This section finds the strain along [110] under uniaxial stress that gives TiNbRu2 (P4/mmm) a volume per atom of 14.74 Å³, within 0.01 Å³. All runs used PBEsol as implemented in VASP 6.6.1. Only -2.25, -1.5, -0.75 and 0 % are available as settings for the runs.

At -1.5 %, the result is 14.67 Å³. The current result is too low. Because stretching a crystal usually gives it more volume, the search moved to -0.75 %, which gave 14.70 Å³.

A straight line through the last two runs reaches the target at about +0.25 %. The nearest available setting is 0 %, which gives 14.73 Å³. This lies within the tolerance, which ends the search after three runs.